**Al3In2CuO8 (Cm): the biaxial strain in the (001) plane that gives a chosen volume per atom**

This search looks for the biaxial strain in the (001) plane that gives Al3In2CuO8 (Cm) a volume per atom of 11.417 Å³, within 0.010 Å³. All runs use PBE in VASP 6.6.1. Calculations can be done for -0.8, 0, +0.8 and +1.6 % and for no other settings.

Run 1, at −0.8 %: 11.332 Å³. Current value: too low. Since stretching a crystal usually gives it more volume, the search moves toward +0.8 %. The run at +0.8 % gives 11.502 Å³.

Drawing a straight line through the two latest runs points to about 0.00 %. So the next run is at 0 %, which gives 11.417 Å³. This is close enough. The search is complete after three runs.

The runs described so far are collected in the table below, first to last.

| strain (%) | volume per atom (Å³) |
|---|---|
| −0.8 | 11.332 |
| 0.8 | 11.502 |
| 0 | 11.417 |